PBEsol calculations in the unnamed code locate the biaxial strain in the (001) plane that gives Cu (fcc) a Drude plasma energy of 9.135 eV, within 0.003 eV. The setup permits calculations at -1.6, -0.8, 0, +0.8 and +1.6 % and at no other settings.

The search begins at −0.8 %, which gives 9.127 eV. Too low. Since one point does not fix the direction, a second run at +0.8 % follows and yields 9.072 eV. That moves away from the target, so we switch to −1.6 % on the other side and get 9.134 eV. The result lies within the tolerance, which ends the search after three runs.